**Thickness of a film with (11-20) faces required for a target mean nearest-neighbour distance in Co2AsI (P-6m2)**

The aim is to find the thickness of a film with (11-20) faces at which Co2AsI (P-6m2) has a mean nearest-neighbour distance of 2.324 Å, to within 0.003 Å. Calculations were performed with PBEsol using GPAW. The search is restricted to the computed settings, namely 5.4, 7.2, 9 and 10.8 Å.

The run at 7.2 Å, the first of the series, gives 2.367 Å. The value is too high, and a single point does not indicate the direction of change. A second run at 10.8 Å gives 2.386 Å. The last step moved away from the target, so the next run is made on the other side, at 5.4 Å. It gives 2.326 Å. As the result falls within the tolerance, the search is complete.